Among 10 crystals that contain tellurium, one is sought whose effective electron mass lies within 0.010 mₑ of 0.284 mₑ. The effective electron mass is obtained candidate by candidate from LDA calculations in Quantum ESPRESSO 7.5. The minimum direct gap of each candidate is known from earlier calculations and is listed below.

```
candidate	structure	minimum direct gap (eV)
Zn5TeS4	I-4m2	1.149
SrZrTeO2	P4/mmm	1.744
MgCdTe2	R3m	1.246
Mg6Te2SeS3	P3m1	1.317
Mg2TeS	P3m1	1.423
MoTeSe	P6_3mc	1.319
K2Te	antifluorite	2.251
CaZnHgTe3	P3m1	0.393
CdPbTe2	R3m	1.280
Tl2TeCl6	Fm-3m	2.375
```

Among crystals that contain tellurium, a larger minimum direct gap has mostly gone with a larger effective electron mass in earlier results, and the choice is guided by this.

The search begins with Zn5TeS4, which gives 0.146 mₑ.

The result falls short of the target. The next candidate is therefore SrZrTeO2, whose minimum direct gap is larger at 1.744 eV, and it yields 0.267 mₑ.

The value lies below the target, so K2Te, whose minimum direct gap of 2.251 eV is larger, is calculated next, giving 0.281 mₑ.

With the target of 0.284 mₑ met within the tolerance, the search ends here, after three runs, with this crystal.